The uniaxial stress of AlWO4 (Cmmm) should reach −2.853 GPa, within 0.600 GPa. The strain along [010] under uniaxial stress needed for this is found by r2SCAN calculations in the unnamed code. Results can be obtained for -1.5, -0.75, +0.75 and +1.5 %, but not for intermediate or other settings.

We start at +0.75 % and obtain 2.822 GPa.

The result so far is too high. The search continues on the side indicated by the fact that more stretching needs more tensile stress, with −1.5 % giving −6.097 GPa.

The last two runs, joined by a straight line, point to about −0.68 %. The nearest setting, −0.75 %, gives −2.987 GPa.

The result is within tolerance, which ends the search after three runs.